Using PBEsol in SIESTA, I look for the pressure at which the minimum direct gap of MgCdHF3 (Cmcm) equals 4.954 eV, within 0.040 eV. For this exercise, runs are possible at 0, 3, 6, 9 and 12 GPa only.

The first calculation is at 0 GPa. It gives 4.547 eV. Because the first setting was already the last one available in its direction, a value that is too low leaves me with one side to search. I pick 6 GPa and obtain 4.944 eV. That is close enough to 4.954 eV, and the search ends.